Runs with HSE06+D3(BJ) in the unnamed code determine at which share of Se replaced by S the band gap of GaSe (R3m) equals 1.78 eV, within 0.02 eV. The available runs cover 0, 25, 50, 75 and 100 % and no other settings.

A first run at 75 % returns 2.03 eV.

To find the direction after a result above the target, we run at 100 % and obtain 2.17 eV.

The last two runs, joined by a straight line, point to roughly 30 %. At 25 %, the nearest available setting, the result is 1.78 eV.

The target of 1.78 eV is met within the tolerance, so no further run is needed.